Here is how I searched the 9 crystals of space group Immm for one with a maximum instantaneous d-shell moment of 0.364 μB, to within 0.080 μB. Each maximum instantaneous d-shell moment was calculated separately with PBEsol+DMFT in w2dynamics. For the structures, I took the ones previously relaxed with r2SCAN. The DMFT results are for the paramagnetic state at 600 K.

The following table gives the maximum lasting d-shell moment of all the candidates, as found in earlier calculations.

```
candidate    max. lasting moment of a d shell (μB)
Ba2CuO3                                      0.041
AlIn2Fe3Co6                                  2.637
Ca2CuO3                                      0.750
Sr2CuS3                                      0.014
Ga2Co3Sn2                                    0.290
Al2InFe3Co6                                  2.590
Sr2CuO3                                      0.140
Pd2Mo                                        0.173
Rh2Ir                                        0.093
```

The choice was guided by earlier results for crystals of space group Immm, where those with a larger maximum lasting d-shell moment mostly also have a larger maximum instantaneous d-shell moment.

To begin with I took Sr2CuO3, which gave 0.759 μB. To bring the value down, the next candidate needed a smaller maximum lasting d-shell moment, so I took Sr2CuS3 (0.014 μB), which gave 0.377 μB. This is therefore the crystal the search was meant to find, reached after two runs.